## Finding the pressure that gives VInSnC (P3m1) a chosen mean nearest-neighbour distance

Which pressure yields a mean nearest-neighbour distance of 2.151 Å (within 0.001 Å) for VInSnC (P3m1)? We answer with PBE calculations in GPAW. The set of possible settings consists of 0, 0.5, 1, 1.5 and 2 GPa and nothing in between.

We start at 1 GPa and obtain 2.156 Å. The current result is too high. We use the fact that pressure usually brings the atoms closer together and choose 1.5 GPa as the next setting. This run gives 2.154 Å. A linear estimate puts the target at about 2.25 GPa. The closest available setting is 2 GPa, which yields 2.151 Å. That is close enough to the target 2.151 Å, and the search ends. It takes three runs in total.